For Al (I4/mmm), we search for the share of Al replaced by Ru that gives a lattice parameter a of 2.8197 Å within 0.0002 Å, calculating each setting with HISS in the unnamed code. Keep in mind that calculations are available only at 0, 1.56, 3.12 and 6.25 %, so the answer has to be one of these settings.

At 0 %, the first calculation yields 2.8204 Å.

Result of the first run, at an extreme setting: too high. Settings on one side are therefore excluded, and 1.56 % is run next. It gives 2.8198 Å.

The result lies within the tolerance, and we are done.